You wanted to know what strain along [0001] under uniaxial stress brings the mean nearest-neighbour distance of LiAlO2 (R-3m) to 1.9456 Å, give or take 0.0008 Å. I ran PBEsol calculations in VASP 6.6.1 to find out. I should mention that I'm limited to -4.5, -3, -1.5 and 0 %, and runs at any other setting aren't possible.

The first run, at 0 %, gave 1.9616 Å. So far the value had come out too high. As stretching a crystal usually moves its atoms apart, the sensible next step was -3 %, and that run gave 1.9505 Å. A straight line through the last two runs reaches the target at about -4.3 %. The nearest available setting is -4.5 %, which gave 1.9454 Å. That falls within the tolerance, so no further runs were needed.